The question here is at which pressure the lattice parameter b of LuYTa2O8 (P2) reaches 5.324 Å, within 0.004 Å. We answer it with calculations using PBEsol in VASP. Keep in mind that runs exist for 0, 1.5, 3 and 4.5 GPa only.

The first run, at 0 GPa, gives 5.380 Å. We know that pressure usually shortens the lattice parameters. With the value too high, the next run uses 1.5 GPa and gives 5.349 Å.

A straight line through the two latest points meets the target at roughly 2.7 GPa, so the next run is at the nearest available setting, 3 GPa. It yields 5.322 Å. Since this is within the tolerance, the search is complete.

The runs described so far are summarised below, in the order in which they were made.

```
pressure (GPa),b (Å)
0,5.380
1.5,5.349
3,5.322
```